### A search for a set band gap across crystals that contain chlorine

The task is to find which of 8 crystals that contain chlorine has a band gap of 5.04 eV, within 0.20 eV. We calculate the band gap one candidate at a time with LDA in VASP 6.6.1. We already know the mean nearest-neighbour distance of each candidate from earlier calculations, listed here.

```
candidate   structure  mean nearest-neighbour distance (Å)
CsCl        CsCl type                                 3.44
BaClF          P4/nmm                                 2.78
Rb2CaCdCl6     P4/mmm                                 2.77
Cs4BrCl3         Pmmm                                 3.45
Li2BiCl5         I4/m                                 2.39
Cu2Cl3           R-3c                                 2.37
Au2Cl3           R-3c                                 2.56
K5TeCl3         P-62m                                 3.01
```

For crystals that contain chlorine, earlier results link a larger mean nearest-neighbour distance to a larger band gap in most cases, and the search follows this trend.

The first calculation, for Cu2Cl3, returns a band gap of 0.00 eV. That is too low, so the next candidate has a larger mean nearest-neighbour distance: CsCl, at 3.44 Å. It gives 4.97 eV. This crystal satisfies the target of 5.04 eV within the tolerance, and the search closes after two runs.